## Which of the films with (110) faces has the wanted electron affinity

The aim is to find, among 16 films with (110) faces, one with an electron affinity of 3.74 eV, within 0.07 eV. Candidates are calculated one by one with LDA in CP2K.

Known values of the band gap, from earlier calculations:

| candidate | crystal structure | film | band gap (eV) |
|---|---|---|---|
| GaSb(110) | zinc blende | 13.0 Å | 0.41 |
| CdGeAs2(110) | I-42d | 12.6 Å | 0.62 |
| MgO(110) | zinc blende | 9.6 Å | 2.60 |
| MgZnO2(110) | P4/mmm | 6.4 Å | 1.14 |
| CsKO(110) | half-Heusler | 4.7 Å | 0.96 |
| ZnTe(110) | zinc blende | 4.3 Å | 2.39 |
| AlN(110) | zinc blende | 7.8 Å | 2.51 |
| InAgSe2(110) | I-42d | 4.3 Å | 1.74 |
| Na2Se(110) | antifluorite | 14.5 Å | 1.87 |
| SnSe(110) | rock salt | 12.6 Å | 0.30 |
| In2SbAs(110) | I-42d | 13.4 Å | 0.52 |
| BP(110) | zinc blende | 9.6 Å | 0.38 |
| GaAgSe2(110) | I-42d | 6.3 Å | 1.26 |
| Sn(110) | diamond | 7.1 Å, H-capped | 0.95 |
| SiC(110) | zinc blende | 7.7 Å, H-capped | 2.03 |
| ZrO2(110) | I4_1/amd | 4.2 Å | 2.70 |

For films with (110) faces, earlier results link a larger band gap to a smaller electron affinity in most cases, which helps pick the next candidate.

Starting with SnSe(110) gives 4.31 eV.

Since the value is too high, Sn(110) is tried next for its larger band gap of 0.95 eV. It gives 3.74 eV.

This crystal meets the target of 3.74 eV, and the search ends after two runs.